**Locating the strain along [100] under uniaxial stress at which Ge3SnO8 (C2/m) attains a given volume per atom**

At which strain along [100] under uniaxial stress does the volume per atom of Ge3SnO8 (C2/m) come to 10.007 Å³, within 0.007 Å³? This was determined from PET-OMAD-S+D3(BJ) calculations performed in UPET. Runs are available at -2, -1, 0, +1 and +2 % and at no other settings.

We began at 0 %, which yielded 9.939 Å³. It is known that stretching a crystal usually gives it more volume. With the current value too low, the search moved to +2 %, where the result was 10.007 Å³. The result is within the tolerance, and no further runs were needed. In total the search took two runs.